Goal: an electronic permittivity of 4.23 ± 0.01 for Al2GaInO6 (R3), by varying the biaxial strain in the (0001) plane. Calculations: PBE, the unnamed code. The available settings are 0, +1, +2 and +3 %, and no others.

First, at +2 %, the result is 4.17.

Too low, but which way to go is not yet known. At +3 %: 4.24.

This is within the tolerance of the target, so the search ends.

Interpolated, the value 4.23 itself lies at about +2.86 %.